Question: which of 13 films that contain sulfur has an electron affinity of 1.75 eV, within 0.10 eV? The electron affinity is calculated with r2SCAN in GPAW, one candidate at a time.

From earlier calculations, the candidates have the following band gaps:

| candidate | crystal structure | film | band gap (eV) |
|---|---|---|---|
| Sr2SeS(110) | P4/mmm | 6.2 Å | 3.1 |
| Li2S(11-20) | P6_3/mmc | 3.9 Å | 3.5 |
| MgS2(11-20) | R-3m | 3.9 Å | 2.1 |
| Zn3Se2S(100) | Cmc2_1 | 5.9 Å | 3.0 |
| KBiS2(11-20) | R-3m | 6.1 Å | 1.0 |
| Na4SeS(101) | P4/mmm | 11.5 Å | 2.8 |
| SrS(001) | rock salt | 12.0 Å | 3.0 |
| ZnCd2SeS2(100) | I-4m2 | 8.1 Å | 1.9 |
| Zr2HfS6(11-20) | P-3m1 | 9.4 Å | 0.5 |
| ZrHfS4(100) | I-4m2 | 5.1 Å | 1.6 |
| MgS(10-10) | wurtzite | 3.5 Å | 4.2 |
| BiSI(010) | Pnma | 8.3 Å | 2.4 |
| BeS(110) | zinc blende | 5.2 Å | 2.8 |

Since earlier results for films that contain sulfur mostly pair a larger band gap with a smaller electron affinity, the search is guided by the band gap.

1. First candidate: MgS2(11-20), with 3.80 eV.
2. The result is above the target. A larger band gap is needed, so Li2S(11-20) (3.5 eV) comes next and gives 1.40 eV.
3. Drawing a straight line through the last two results gives a band gap of about 3.3 eV. The closest remaining crystal is Sr2SeS(110), at 3.1 eV, with 1.67 eV.

This is the crystal sought, and the search stops here after three runs.